Which biaxial strain in the (001) plane gives Ca3SnO (Pm-3m) the volume per atom we want?

For Ca3SnO (Pm-3m), which biaxial strain in the (001) plane gives a volume per atom of 22.31 Å³, within 0.05 Å³? I find out by running PBE calculations in Quantum ESPRESSO 7.5. For this exercise, runs are possible at -1.5, -0.75, 0, +0.75 and +1.5 % only.

I start at 0 % and get 22.65 Å³. The current result is too high. I use the fact that stretching a crystal usually gives it more volume to choose the side, and run -1.5 %. The result is 22.17 Å³. I fit a straight line to the last two runs and read off about -1.06 %. The run at -0.75 %, the nearest available setting, gives 22.42 Å³. No setting reaches the target within the tolerance. The neighbouring settings -1.5 % and -0.75 % give results on either side of 22.31 Å³, but neither is close enough. The closest is -0.75 %, with 22.42 Å³. A straight line between the two results reaches 22.31 Å³ at about -1.08 %.

Here are all of these runs in one table, in the order I carried them out.

\begin{tabular}{lr}
\hline
strain (\%) & volume per atom (Å³) \\
\hline
0 & 22.65 \\
-1.5 & 22.17 \\
-0.75 & 22.42 \\
\hline
\end{tabular}